At which strain along [100] under uniaxial stress does ZrHfSi2 (P4/mmm) have a volume per atom of 19.118 Å³, within 0.007 Å³? To find out, we run SCAN calculations in VASP at several settings. Here the available settings are 0, +1, +2 and +3 %, and results exist for no others.

A first calculation at +1 % yields 19.164 Å³. The result up to now is too high. It is known that stretching a crystal usually gives it more volume, so the setting should be changed in that sense, and we therefore try 0 %, obtaining 19.115 Å³. This is within the tolerance, so the search ends here after two runs. By interpolation between the runs, the exact target of 19.118 Å³ corresponds to about +0.06 %.